Goal: find which of 12 crystals of four elements has a band gap of 7.351 eV, within 0.200 eV. We calculate the band gap one candidate at a time with revPBE+D3(BJ) in SIESTA.

The mean atomic mass is already known for every candidate:

| candidate | mean atomic mass (u) |
|---|---|
| K2NaAlF6 (Fm-3m) | 24 |
| La2SnS2N2 (P-6m2) | 70 |
| Li2PNO2 (Cmc2_1) | 15 |
| CsKCd2Cl6 (Fm-3m) | 61 |
| BeHg4Te4Se (R3m) | 140 |
| Cu2ZnSnS4 (I-4) | 55 |
| Cd5HgSe3S3 (Pm) | 91 |
| Ga8Te2Se3S3 (P3m1) | 72 |
| CaMgTeSe (R3m) | 68 |
| BaMgTeSe (R3m) | 92 |
| CdHg4Te4Se (R3m) | 150 |
| MgHg4Te4Se (R3m) | 142 |

Within crystals of four elements, earlier results show that a higher mean atomic mass mostly means a smaller band gap. The search relies on this rule for these crystals only. First candidate: CaMgTeSe. Its band gap comes out at 2.061 eV. Too low. We pick K2NaAlF6 with a lower mean atomic mass of 24 u and obtain 7.227 eV. That matches 7.351 eV, and the search ends with this crystal after two runs.